### Finding the thickness of a film with (001) faces that gives SiO2 (P4_12_12) a chosen minimum direct gap

At which thickness of a film with (001) faces does the minimum direct gap of SiO2 (P4_12_12) reach 3.271 eV, within 0.020 eV? This section answers the question with vdW-DF-cx calculations in VASP 6.6.1. For the structure relaxation, PBE was used, which is not the method behind the values shown here. The set of allowed settings is limited to 5.3, 7.1, 8.8 and 10.6 Å.

The search begins with a run at 7.1 Å, which gives 3.511 eV. That is too high. To find out which way to move, a second run at 8.8 Å is needed. It gives 3.575 eV. The last step went the wrong way. So the next run is on the other side, at 5.3 Å, and gives 3.280 eV. This is within the tolerance, so the search ends after three runs.

The runs discussed above are gathered in the following table, listed in the order they were carried out.

| thickness (Å) | minimum direct gap (eV) |
|---|---|
| 7.1 | 3.511 |
| 8.8 | 3.575 |
| 5.3 | 3.280 |